We seek the biaxial strain in the (001) plane at which Si3N4 (I-43d) has a band gap of 3.81 eV, to within 0.01 eV. The band gap is calculated with vdW-DF-C09 using SIESTA. Consider only 0, +1, +2 and +3 %, since runs at any other setting are not possible here.

The first run, at 0 %, gives 3.89 eV. At the outermost setting the value is too high. The remaining candidates all lie on one side, and the next is +2 %. This run gives 3.71 eV. From the last two runs, a linear estimate gives +0.9 %. The run at the nearest setting, +1 %, yields 3.81 eV. The value is accepted. In total, three runs were made.